# MgZn2CdS4 (I-42m): finding the biaxial strain in the (001) plane that gives the wanted band gap

Our target is a band gap of 1.93 eV for MgZn2CdS4 (I-42m), within 0.01 eV. We vary the biaxial strain in the (001) plane and calculate each setting with PBEsol in GPAW. We restrict the search to 0, +0.75, +1.5 and +2.25 %, since the setup allows runs at these settings only.

We begin with a run at 0 %, which gives 1.99 eV. At the outermost setting the first run gives a value that is too high. The remaining candidates all lie on one side, and the next run, with +0.75 %, gives 1.98 eV.

The direction is right and the step too small. We go on to +2.25 % and get 1.89 eV. A linear estimate from the last two runs puts the target near +1.58 %. We run the nearest available setting, +1.5 %, and get 1.93 eV. This lies within the tolerance, and the search closes after four runs.